Screening crystals of space group C222_1 for a chosen band gap

Among 13 crystals of space group C222_1, find one with a band gap of 4.9 eV (tolerance 0.2 eV). Calculations: r2SCAN in the unnamed plane-wave code, one candidate per run.

Here are the candidates with their volume per atom, taken from earlier calculations:

```
candidate   volume per atom (Å³)
AlGaInP3                  22.073
SiGe2                     19.968
SiO2                      14.884
AlGa2AsP2                 21.125
AlGaInAs3                 24.593
NaLiAl2O4                 11.503
AlGa2Sb2As                26.793
SiSe2                     28.741
CO2                        7.830
GeSe2                     30.813
SiS2                      24.021
SnO2                      22.770
BaSrSi4                   24.409
```

Among crystals of space group C222_1, those with a larger volume per atom have mostly had a smaller band gap in earlier results. That guides which candidate to try.

BaSrSi4 goes first and gives a band gap of 0.0 eV. Fell short. Next, NaLiAl2O4, whose volume per atom is smaller at 11.503 Å³, gives 4.9 eV. So the answer is NaLiAl2O4, with 4.9 eV for a target of 4.9 eV, found in two runs.